The aim was a mean nearest-neighbour distance of 2.677 Å for AlSb (zinc blende), within 0.001 Å, by adjusting the strain along [111] under uniaxial stress. All runs were MACE-MPA-0 calculations in MACE. The calculations can only be run at -1, -0.5, 0, +0.5 and +1 %.

A first calculation at 0 % came out at 2.688 Å. So far the value had come out too high. As stretching a crystal usually moves its atoms apart, the sensible next step was −0.5 %, and that run gave 2.682 Å. Drawing a straight line through the last two results gives about −0.92 % for the target. The closest setting I could use was −1 %, and there the result was 2.677 Å. That falls within the tolerance, so no further runs were needed.